The task was to find a crystal with a minimum optical phonon frequency of 101 cm⁻¹, within 10 cm⁻¹, among 12 crystals of space group P3m1. Calculations used r2SCAN in VASP, one crystal after another. The table shows the volume per atom of the candidates, as found in earlier calculations.

| candidate | volume per atom (Å³) |
|---|---|
| MgHgSe2 | 27.90 |
| Al3AsP2 | 21.25 |
| GaBN2 | 8.63 |
| B4Sb2AsP | 15.38 |
| BSbP2 | 18.18 |
| ScGaN2 | 12.97 |
| InBN2 | 10.56 |
| LaLuO3 | 14.41 |
| AlBN2 | 8.22 |
| AlB2PN2 | 9.56 |
| Cd2SeS | 27.16 |
| Cd3HgS4 | 25.65 |

The choice followed earlier results for crystals of space group P3m1. In these, the minimum optical phonon frequency was mostly lower where the volume per atom was larger.

1. The search began with Cd2SeS, which gave 29 cm⁻¹.
2. That was too low. So a crystal with a smaller volume per atom came next: BSbP2, with 18.18 Å³. It gave 77 cm⁻¹.
3. We drew a straight line through the last two results. It reached the target at a volume per atom of about 13.69 Å³. The closest remaining candidate was ScGaN2 (12.97 Å³). It gave 151 cm⁻¹.
4. A linear estimate placed the target at a volume per atom of about 16.49 Å³. Among the remaining crystals, B4Sb2AsP was closest at 15.38 Å³. It came out at 84 cm⁻¹.
5. A straight line through the last two results put the target at a volume per atom of about 14.77 Å³. Of the crystals left, LaLuO3 came nearest, with 14.41 Å³. It gave 104 cm⁻¹.

This was the crystal we were looking for. The search stopped.